The question was at which share of S replaced by Se the lattice parameter b of Mo2TeS3 (single layer) reaches 11.2997 Å, to within 0.0200 Å. I've tried to answer it with r2SCAN calculations in GPAW. The set-up only allows runs at 0, 16.7, 66.7, 83.3 and 100 %, so I can't check any intermediate values.

Starting at 66.7 %, I obtained 11.5191 Å. Too high, then, though from one point there's no telling which way to go. I therefore did a second run at 83.3 %, which came out at 11.5928 Å. A straight line through the last two runs reaches the target at about 17 %. The nearest available setting is 16.7 %, which gave 11.3287 Å. The last step helped but fell short, so the next run went further, to 0 %. The result was 11.2481 Å. So the search ends without a match. The target, 11.2997 Å, falls between the results for the neighbouring settings 0 % and 16.7 %, and neither is within the tolerance. The closest result is 11.3287 Å, for 16.7 %. On a straight line between the two, the target would be met at about 11 %.